We searched 12 crystals of four elements for one with an effective hole mass of 0.244 mₑ, within 0.030 mₑ, calculating the effective hole mass of each candidate in turn with PBE+D3(BJ) in GPAW. Before the search began, we collected the minimum direct gap of each candidate from earlier calculations, as shown in the table.

| candidate | minimum direct gap (eV) |
|---|---|
| Ga5In3TeSe7 (Cm) | 0.48 |
| Mo4TeSe4S3 (Pm) | 1.09 |
| TiHgBi2O6 (P4mm) | 2.08 |
| GeSnSeS3 (P3m1) | 0.81 |
| Al2Ga5InSe8 (P3m1) | 0.91 |
| Ga4TeSe2S (P2/m) | 0.77 |
| WMo3Se2S6 (Pmm2) | 1.21 |
| ZnCdHgS3 (P3m1) | 0.56 |
| AlIn2As2P (Cm) | 0.68 |
| CuBiAsCl (R3m) | 0.68 |
| Ta2Re2Se3S5 (Pm) | 1.24 |
| BaLiTeF (P4/nmm) | 2.62 |

The choice of the next candidate followed earlier results for crystals of four elements, in which a larger minimum direct gap was mostly accompanied by a larger effective hole mass.

The calculation for the first candidate, Ta2Re2Se3S5, gave 0.989 mₑ. The result was above the target, and we moved to a smaller minimum direct gap with Ga5In3TeSe7 (0.48 eV), which gave 0.159 mₑ. A linear estimate based on the last two results gave a minimum direct gap of about 0.56 eV. ZnCdHgS3, with 0.56 eV, came nearest of the candidates left and gave 0.233 mₑ. With this result close enough to 0.244 mₑ, the search among the crystals was complete.